# Which biaxial strain in the (10-10) plane gives InPdSn2 (P-3m1) the in-plane stress we want?

For InPdSn2 (P-3m1), the aim is an in-plane stress of 1.980 GPa, within 0.200 GPa. The question is what biaxial strain in the (10-10) plane gets there, and PBEsol calculations in GPAW answer it. The search is confined to -2.4, -1.2, +1.2 and +2.4 %, as these are the only settings at which runs can be made.

The search opens at -2.4 %, with a result of -2.261 GPa. The result so far is too low, and physics points the way: more stretching needs more tensile stress. Moving accordingly to +1.2 % gives 0.917 GPa. The last two points, joined by a straight line, suggest about +2.4 %. Taking the nearest setting, +2.4 %, the result is 2.101 GPa. Close enough: the search is complete.